**Setting the minimum direct gap of RbPbI2Br (P4/mmm) by adjusting the pressure**

We want the pressure at which RbPbI2Br (P4/mmm) has a minimum direct gap of 0.767 eV, give or take 0.030 eV, and find it with PBEsol in GPAW 26.7.0. We can run calculations at 0, 1, 2, 3 and 4 GPa and at no other settings.

We start at 0 GPa, which gives 1.118 eV. The first setting tried sits at the edge of the range, and the result was too high. Only settings on one side are left to try. 1 GPa comes next and yields 0.925 eV. From a straight line through the last two runs, the target should lie near 1.8 GPa. A run at 2 GPa, the nearest setting on offer, gives 0.750 eV. This meets the target of 0.767 eV within the tolerance, so no further runs are needed.